Search of crystals that contain ruthenium for a wanted density

The question is which of 11 crystals that contain ruthenium has a density of 8.87 g/cm³, within 0.30 g/cm³. The density is calculated with SevenNet-0 in SevenNet, one candidate at a time.

The table lists the known mean atomic mass for each candidate.

| candidate | mean atomic mass (u) |
|---|---|
| YRu2 (P6_3/mmc) | 97.02 |
| Ca2LaRuO6 (C2/m) | 41.61 |
| Co3Ru2Si5 (P4/mmm) | 51.94 |
| PtRu3 (Imm2) | 124.57 |
| IrRu6 (P-3m1) | 114.09 |
| SrRu2PbO6 (P4/mmm) | 59.30 |
| MnNiPtRu (Pmmm) | 102.45 |
| HfRuSe4 (P4/mmm) | 99.24 |
| Ca2LuRuO6 (C2/m) | 45.22 |
| Ni2PtRh2Ru (C2/m) | 103.23 |
| Al3CoPtRu (P4mm) | 72.67 |

Going by earlier results for crystals that contain ruthenium, those with a higher mean atomic mass mostly have a higher density. This guides which one to try.

1. For IrRu6, the first candidate, the calculation gives 13.45 g/cm³.
2. Since the result is above the target, I picked Al3CoPtRu, with a lower mean atomic mass of 72.67 u, and got 9.07 g/cm³.

This crystal matches 8.87 g/cm³ within tolerance, which ends the search.